We seek the strain along [0001] under uniaxial stress at which In2SeS (R3m) has a band gap of 0.981 eV, within 0.010 eV. The answer comes from HSE06@PBE calculations in GPAW 26.7.0. The crystal structures had been relaxed with PBE+D3(BJ) before these calculations. The available settings are -1.5, -0.75, 0, +0.75 and +1.5 %. No others can be used.

The first run, at 0 %, gives 1.109 eV.

This lies above the target. To learn which way to go, a second run follows at -1.5 %. It yields 0.986 eV.

This is close enough to the target of 0.981 eV. The search stops here.